## Search over biaxial strain in the (0001) plane for a specified volume per atom of Zr2Al4C5 (R-3m)

The aim is to establish, by PBEsol calculations in VASP 6.6.1, the biaxial strain in the (0001) plane at which the volume per atom of Zr2Al4C5 (R-3m) equals 11.74 Å³ to within 0.03 Å³. Runs are limited to -1.5, -0.75, 0, +0.75 and +1.5 %, and no intermediate settings are available.

We began at 0 %, which gives 11.90 Å³. The value so far is too high. Since stretching a crystal usually gives it more volume, the next setting is -0.75 %, on the side this indicates. It gives 11.76 Å³. The value falls within tolerance, which concludes the search after two runs.